This example asks at which strain along [1-100] under uniaxial stress the volume per atom of La2CrFeO6 (R-3) equals 12.116 Å³, to within 0.010 Å³. We answer it by calculations in MACE 0.3.16 with MACE-MPA-0+D3(BJ). Calculations are available only at the following settings: -3, -1.5, 0, +1.5 and +3 %.

A first run at 0 % yields 12.181 Å³. The value so far is too high. Since stretching a crystal usually gives it more volume, the next setting should lie on the side this indicates, so we try -3 %. It gives 12.113 Å³. This lies close enough to the target, and we stop here.